Task: find the strain along [001] under uniaxial stress at which the uniaxial stress of TiTaNb2Co4 (Amm2) reaches 1.9 GPa within 0.3 GPa, using PET-MAD-S 1.6 calculations in UPET. Only the settings -1.6, -0.8, +0.8 and +1.6 % are available for runs.

First, at +0.8 %, the result is 1.4 GPa.

So far the value is too low, and more stretching needs more tensile stress. This points to +1.6 %, giving 2.7 GPa. Between neighbouring settings +0.8 % and +1.6 % the result passes 1.9 GPa without coming within the tolerance. Best: +0.8 %, 1.4 GPa. Interpolated estimate: about +1.11 %.